Goal of this workflow: a volume per atom of 12.14 Å³ (within 0.01 Å³) for HfSi2N4 (Pm), reached by adjusting the strain along [010] under uniaxial stress. Each run is a PET-OMat-S calculation in UPET 0.3.1. The settings available for a run are -3, -2, -1 and 0 %, and nothing in between.

The first run, at 0 %, gives 12.31 Å³.

So far the value is too high, and stretching a crystal usually gives it more volume. That points to −2 % as the next setting, and it gives 12.15 Å³. At −2 % we reach 12.15 Å³, so the target is met. In all, two runs were needed.